### A target elastic constant C44 among crystals that contain aluminium

One candidate at a time, PBEsol runs in ABINIT look for a crystal among 14 crystals that contain aluminium with an elastic constant C44 of 66.33 GPa, within 3.00 GPa.

Each candidate's formation energy, taken from earlier calculations:

| candidate | formation energy (eV/atom) |
|---|---|
| AlRu (CsCl type) | -0.6382 |
| Al2BAs2P (P3m1) | -0.1728 |
| AlRh (CsCl type) | -1.0945 |
| Al3As2P (P3m1) | -0.4773 |
| AlBAsN (R3m) | -0.6200 |
| Al4SbAs3 (I-42m) | -0.3426 |
| AlGaCdS4 (I-4) | -0.8412 |
| Al6SbP5 (P3m1) | -0.4508 |
| BaAlGa (P-6m2) | -0.3432 |
| ScAlGaN3 (P3m1) | -1.1822 |
| AlP (zinc blende) | -0.5787 |
| AlGaInN3 (P3m1) | -0.6324 |
| AlGa2AsP2 (I-4m2) | -0.4234 |
| Al2Ga3InP6 (P-4m2) | -0.4136 |

The choice is guided by earlier results for crystals that contain aluminium: a higher formation energy has mostly come with a lower elastic constant C44.

Starting with Al2BAs2P, the calculated elastic constant C44 is 44.56 GPa.

Since the result falls short of the target, the next candidate is chosen with a lower formation energy. This is BaAlGa, with a formation energy of -0.3432 eV/atom, and its calculation yields 25.18 GPa.

BaAlGa breaks the rule of thumb and moves away from the target. Since formation energy is not all that counts, the search goes on. To go up, the next choice is AlGaInN3, whose formation energy of -0.6324 eV/atom is lower. It gives 66.62 GPa.

AlGaInN3 gives 66.62 GPa and meets the target, after three runs.